For TiWO4 (Pmn2_1), which pressure brings the mean nearest-neighbour distance to 1.934 Å, give or take 0.001 Å? We find out by running PBEsol in VASP 6.6.1. Only the settings 0, 2, 4, 6 and 8 GPa can actually be computed here.

The first run, at 0 GPa, gives 1.941 Å.

So far the result is too high. We know that pressure usually brings the atoms closer together. That points us to 4 GPa, and this run gives 1.934 Å. This lands close enough to 1.934 Å, and we stop.